## Selecting one of the crystals of four elements by its band gap

We want a crystal among 10 crystals of four elements whose band gap is 3.47 eV to within 0.10 eV. Each candidate is calculated separately with HSE06 in VASP 6.6.1. The crystal structures had been relaxed with r2SCAN before these calculations. The mean atomic mass of each candidate is already known:

| candidate | structure | mean atomic mass (u) |
|---|---|---|
| KLiMnCl6 | P312 | 34.85 |
| Mg4AsBrCl4 | Amm2 | 39.38 |
| Al2SnPbO6 | P4/mmm | 47.59 |
| MgZnSn2As4 | Aem2 | 78.35 |
| SrPtTeO6 | P312 | 56.25 |
| AlGa3SbAs3 | Cm | 72.83 |
| Sr2TaInO6 | P4/mmm | 56.70 |
| Cs2TiPCl | P-6m2 | 76.02 |
| Sc3Ga2InN6 | C2/m | 39.43 |
| Ba3CaRu2Se9 | P-3m1 | 91.00 |

In earlier results on crystals of four elements, the band gap was mostly smaller for those with a higher mean atomic mass. This trend guides the choice.

We begin with Sr2TaInO6. Its band gap comes out as 1.91 eV. The value is too low. Moving to a lower mean atomic mass, we take Mg4AsBrCl4, whose mean atomic mass is 39.38 u, and obtain 3.41 eV. This crystal is the match, and the search concludes.